**Adjustment of biaxial strain in the (001) plane to reach a set band gap for GaAlP2 (P-4m2)**

The question was at which biaxial strain in the (001) plane the band gap of GaAlP2 (P-4m2) would be 1.628 eV, with a tolerance of 0.008 eV. It was answered by runs with PBE in VASP 6.6.1. Only the settings 0, +0.5, +1 and +1.5 % were open to calculation.

At +1 %, the starting point, the result was 1.520 eV.

Because the value was too low and the direction of change was not yet known, +1.5 % was tried next, with a result of 1.468 eV.

From the last two runs, a linear estimate placed the target at roughly −0.04 %. The nearest setting available was 0 %, which gave 1.625 eV.

The result lay within the tolerance around the target of 1.628 eV, so no further run was made.